# Al2In3As5 (Cm): mean nearest-neighbour distance as controlled by biaxial strain in the (001) plane

Using PBEsol in VASP, the biaxial strain in the (001) plane was adjusted from run to run to bring the mean nearest-neighbour distance of Al2In3As5 (Cm) to 2.5263 Å, within 0.0010 Å. The available settings are limited to -1.5, -0.75, 0, +0.75 and +1.5 %.

A first calculation at -1.5 % returns 2.5130 Å. The current value is too low, and stretching a crystal usually moves its atoms apart. The search therefore continued with -0.75 %, which produced 2.5203 Å. Drawing a straight line through the last two results puts the target near -0.13 %. At 0 %, the nearest setting available, the value is 2.5265 Å. This meets the target within the tolerance, and the search finished after three runs.